The goal is a minimum direct gap of 0.7 eV for Ga7InSe7S (P3m1), within 0.1 eV. We vary the biaxial strain in the (0001) plane and calculate each setting with MS2 in GPAW 26.7.0. We take the structures from an earlier relaxation with r2SCAN+D3(BJ). We can run the calculations only at 0, +1, +2 and +3 %.

The first run, at 0 %, gives 1.3 eV. Our first run sits at an extreme setting, and its value comes out too high. Only settings on one side remain, so we try +1 % next, which gives 1.1 eV. A straight line through the last two points meets the target at roughly +3.0 %. At +3 %, the nearest setting, we get 0.7 eV. The result falls within the tolerance, and we stop after three runs.